Which of 13 crystals that contain silicon has a mean nearest-neighbour distance of 2.4748 Å, within 0.0300 Å? To answer this, candidates are calculated one after another with PBEsol in GPAW. Each candidate's mean atomic mass is known in advance and is given in the following table.

| candidate | structure | mean atomic mass (u) |
|---|---|---|
| HfSi2GeO8 | C2/m | 36 |
| ZrHfSiB | P4/mmm | 77 |
| Si3Ge3Sn2 | P3m1 | 67 |
| Si5Ge2SnC4 | P3m1 | 38 |
| ZrSi5SnC5 | P3m1 | 34 |
| ZnSiN2 | Pna2_1 | 30 |
| Si7Ge3 | R3m | 41 |
| ZnHgSi2B4C2 | Pm | 39 |
| TiVSi2 | Immm | 39 |
| SiGeO4 | P2_1/c | 27 |
| TaSiSnC | Pmm2 | 85 |
| ZrSi2GeO8 | Imm2 | 29 |
| HfSiGe2 | R3m | 88 |

Earlier results for crystals that contain silicon show that those with a higher mean atomic mass mostly have a larger mean nearest-neighbour distance. This was used to guide the choice of the next candidate.

Starting with Si5Ge2SnC4, the calculated mean nearest-neighbour distance is 2.0296 Å. This is too low, so a crystal with a higher mean atomic mass is next: Si3Ge3Sn2, whose mean atomic mass is 67 u. It gives 2.4761 Å. The result for Si3Ge3Sn2, 2.4761 Å, is close enough to 2.4748 Å, and the search ends here.